## Picking out one of the crystals of two elements with a given Debye temperature

Among 12 crystals of two elements, which one has a Debye temperature of 678.7 K, within 30.0 K? We calculate the Debye temperature one candidate at a time with TPSS in VASP.

To start with, this is the mean nearest-neighbour distance of each candidate from earlier calculations:

```
candidate    structure  mean nearest-neighbour distance (Å)
AlAs       zinc blende                               2.4714
NaCl         rock salt                               2.8414
AlN          NiAs type                               2.0460
SnSe         rock salt                               3.0177
HfN          rock salt                               2.2633
AlSb       zinc blende                               2.6881
AlN        zinc blende                               1.8996
ZrN          rock salt                               2.2959
SnTe         rock salt                               3.1944
NaBr         rock salt                               3.0055
InP        zinc blende                               2.5766
BaI2          fluorite                               3.6068
```

We lean on earlier results for crystals of two elements here, which show that those with a larger mean nearest-neighbour distance mostly have a lower Debye temperature.

1. Beginning with AlN (zinc blende), we get a Debye temperature of 923.6 K.
2. We're above the target, so we pick ZrN, whose mean nearest-neighbour distance of 2.2959 Å is larger. That gives 666.4 K.

With that result, close to 678.7 K, this crystal is the one the search was looking for.